Search over the pressure for a desired volume per atom of Ir (fcc)

We want to find the pressure at which Ir (fcc) has a volume per atom of 13.871 Å³, allowing a tolerance of 0.010 Å³. The calculations use PET-OMAD-S in UPET. The calculations are restricted to the following settings: 0, 2.5, 5 and 7.5 GPa.

We begin at 0 GPa, which yields 14.034 Å³. With the value too high, the choice of the next setting follows from the fact that pressure lowers the volume per atom. Accordingly, 5 GPa is tried next, and it yields 13.864 Å³. The result is close enough to the target of 13.871 Å³, and the search stops after two runs. Between the runs, the interpolated setting for exactly 13.871 Å³ is about 4.79 GPa.